The task is to identify which of 10 crystals of space group P3m1 has a formation energy of -0.51 eV/atom within 0.04 eV/atom. Candidates are calculated one after another with MACE-MPA-0+D3(BJ), using MACE.

The mean atomic mass of each candidate is already known and is listed in the following table.

| candidate | mean atomic mass (u) |
|---|---|
| ScInN2 | 46.9 |
| Cd4Hg2SeS5 | 90.8 |
| Al4TeSe2S | 53.2 |
| In3AsP2 | 80.2 |
| La5LuO9 | 67.6 |
| ScAlSe3 | 61.8 |
| CdHgTeSe | 129.9 |
| TiSnS4 | 49.1 |
| Al2CS | 24.5 |
| BiSb5Se6 | 107.6 |

Candidates were chosen with reference to earlier results for crystals of space group P3m1, which show that a higher mean atomic mass mostly goes with a higher formation energy.

1. The search is started with La5LuO9, which gives -3.68 eV/atom.
2. As the value falls short of the target, a candidate with a higher mean atomic mass is chosen, namely CdHgTeSe (129.9 u), which yields -0.28 eV/atom.
3. A crystal with a lower mean atomic mass is required because the result lies above the target. BiSb5Se6, with a mean atomic mass of 107.6 u, is calculated next and gives -0.28 eV/atom.
4. Since the value is too high, the search moves to a lower mean atomic mass. For Cd4Hg2SeS5, with 90.8 u, -0.50 eV/atom is obtained.

As this value lies within the tolerance of the target, the search among the crystals was concluded with this candidate.